The task is to pick from 15 crystals of space group Pm-3m the one whose volume per atom is 18.4 Å³, to within 1.0 Å³. Each candidate in turn is calculated with PBE, using VASP 6.6.1.

We already have the mean atomic mass for all candidates. The table lists it.

| candidate | mean atomic mass (u) |
|---|---|
| InCd3O | 93.6 |
| Yb | 173.1 |
| Hf3AlN4 | 77.3 |
| Sc4Te | 61.5 |
| LiP4Te3 | 64.2 |
| Al3BiO | 61.2 |
| Be3S5 | 23.4 |
| Ca3IrSi | 68.1 |
| Sr4Er | 103.5 |
| SbSe4 | 87.5 |
| Na3VS | 30.4 |
| Ru3Sb5 | 114.0 |
| Sr3NbZn | 84.2 |
| GaC4 | 23.6 |
| Ga3RuMo | 81.2 |

For crystals of space group Pm-3m, earlier results show that a higher mean atomic mass mostly goes with a larger volume per atom. This guides the choice.

First comes SbSe4, with a result of 25.9 Å³. This lies above the target. We move to a lower mean atomic mass and pick LiP4Te3 (64.2 u). It gives 21.0 Å³. Assuming a straight line through the last two results, the target lies at a mean atomic mass of about 51.8 u. We pick Al3BiO, whose mean atomic mass of 61.2 u is closest, and get 18.2 Å³. That matches the target of 18.4 Å³. The search ends here.